Using CP2K 2026.2 at the PBE level, we searched for the biaxial strain in the (001) plane giving LaLuTa2O8 (C2) a minimum direct gap of 4.351 eV, within 0.004 eV. The settings open to us are limited to -1, 0, +1 and +2 %.

At 0 % the result is 4.299 eV. The value is below the target. With only one point the direction is unclear, so a second run at -1 % was made, giving 4.220 eV. A straight line through the last two runs reaches the target at about +0.7 %. The nearest available setting is +1 %, which gives 4.341 eV. Since the last step did not go far enough, we went on to +2 %. It gives 4.350 eV. That is within the tolerance of the target, so the search stops here.